For GeSn3S8 (single layer), the strain along a shortest lattice vector under uniaxial stress is varied until the electron affinity comes within 0.008 eV of 5.961 eV. All runs use PBE in CP2K. The choice of setting is limited to 0, +1, +2 and +3 %.

The search starts at 0 %. The result there is 5.799 eV. An extreme setting was tried first. The value it gave was too low. Only one direction is left open. With +2 %, the value is 5.915 eV. A linear estimate from the last two runs puts the target near +2.8 %. The run is made at +3 %, the closest available setting. The result is 5.964 eV. The search ends here, after three runs. The result is within the tolerance.